We seek the biaxial strain in the (100) plane at which the mean nearest-neighbour distance of Na6CdSn2 (C2/m) comes to 3.042 Å, within 0.002 Å. Each run is a calculation with AM05 in SIESTA. The available runs are limited to -3, -2, -1 and 0 %.

At 0 %, the calculation yields 3.054 Å. The value so far is too high. It is known that stretching a crystal usually moves its atoms apart. The next setting is therefore -2 %, on the side this points to. It gives 3.031 Å. By a linear estimate, the target lies at about -1.0 %. The closest setting we can use is -1 %, which gives 3.043 Å. This meets the target of 3.042 Å within the tolerance. The search stops after three runs.